The thickness of a hydrogen-capped film with (10-10) faces is sought at which the band gap of GeC (wurtzite) comes to 2.70 eV, to within 0.01 eV. Runs use PBE+D3(BJ) with GPAW. Before these calculations, all structures had been relaxed with PBE. The entries for this crystal cover 8.4, 11.3, 14.1 and 16.9 Å and no other settings.

Starting at 14.1 Å, the run gives 2.52 eV.
The value is below the target. With one point the direction is unknown, so the next run is at 8.4 Å, giving 2.70 eV.
This satisfies the tolerance. No more settings are tried.